Problem: which of the 13 crystals of space group P3m1 has a density of 6.30 g/cm³, to within 0.20 g/cm³? The density is calculated with rev-vdW-DF2 in Quantum ESPRESSO, one candidate at a time.

Each candidate's mean atomic mass is already available and is listed here.

| candidate | mean atomic mass (u) |
|---|---|
| Al3B3As2N4 | 26.60 |
| GePb6C5 | 114.66 |
| TaPbC2 | 103.04 |
| TiMoTe3S | 93.11 |
| ReMoSn2Se8 | 95.95 |
| SiPb7C8 | 98.41 |
| NbSn2Se3S3 | 73.71 |
| Al4In2SbN5 | 44.11 |
| Mo2TeSe2S | 84.92 |
| Ta3WTe2Se6 | 121.31 |
| BePbS2 | 70.08 |
| GeSn3C2 | 75.46 |
| Bi4SeS | 157.83 |

Earlier results suggest that, for crystals of space group P3m1, a higher mean atomic mass usually comes with a higher density, so we choose accordingly.

The calculation for SiPb7C8, taken first, gives 9.35 g/cm³. Too high, so Al4In2SbN5 is tried next, with its lower mean atomic mass of 44.11 u. Result: 5.02 g/cm³. The linear estimate for the mean atomic mass is about 60.16 u. The nearest candidate left is BePbS2 (70.08 u), giving 5.42 g/cm³. Below target, so the next candidate has a higher mean atomic mass. This is Mo2TeSe2S, at 84.92 u, giving 6.73 g/cm³. A linear estimate from the last two results gives a mean atomic mass of roughly 80.05 u. The closest remaining candidate is GeSn3C2, at 75.46 u, which gives 6.24 g/cm³. That matches the target within the tolerance, and the search is complete after five runs.